For Rh3Mo2 (P-3m1), we search for the pressure that gives a lattice parameter c of 22.3796 Å, within 0.0300 Å. Each run uses CHGNet 0.3.0 in the chgnet package. We can run the calculations only at 0, 5, 10, 15 and 20 GPa.

At 0 GPa, the first calculation yields 22.6163 Å. So far the result is too high. We know that pressure usually shortens the lattice parameters, so the next run uses 10 GPa and gives 22.2466 Å. A straight line through the last two points meets the target at roughly 6.4 GPa. At 5 GPa, the nearest setting, we get 22.3908 Å. That is within the tolerance, so no further runs are needed.

The table below lists every run described above, in the order we made them.

```
pressure (GPa)	c (Å)
0	22.6163
10	22.2466
5	22.3908
```